Target mean nearest-neighbour distance for NiSi (Pnma) and the thickness of a film with (001) faces that yields it

The mean nearest-neighbour distance of NiSi (Pnma) depends on the thickness of a film with (001) faces. Which thickness of a film with (001) faces gives 2.2827 Å, within 0.0004 Å? PBE calculations in VASP 6.6.1 are used to find out. Runs are available only at 5.6, 8.4, 11.2 and 14 Å.

At 5.6 Å, the first run gives 2.2487 Å.

The first run used the setting at the end of the range, and its value was too low. Only settings on one side remain. The next run uses 8.4 Å and gives 2.2779 Å.

The last step went the right way, but not far enough. The next run is at 14 Å, further on. It gives 2.2840 Å.

The results at 8.4 Å and 14 Å bracket the target. The next run is at 11.2 Å, which lies between. Result: 2.2829 Å.

That is close enough to 2.2827 Å. Search done after four runs.